# On the pressure required for a given mean nearest-neighbour distance of Ca2FeSbO6 (P2_1/m)

At which pressure does the mean nearest-neighbour distance of Ca2FeSbO6 (P2_1/m) come to 2.0547 Å, within 0.0008 Å? Calculations with SevenNet-l3i5, carried out in SevenNet, are used to answer this. Runs are possible at 0, 1.5, 3 and 4.5 GPa, and at no intermediate or other setting.

The initial calculation at 0 GPa yields 2.0710 Å. It is known that pressure usually brings the atoms closer together. As the value so far is too high, the next setting lies on the side this indicates, and the run at 3 GPa gives 2.0598 Å.

A straight line through the last two runs reaches the target at about 4.4 GPa. The nearest available setting is 4.5 GPa, which gives 2.0545 Å. This lies within the tolerance of the target value, and no further runs are needed.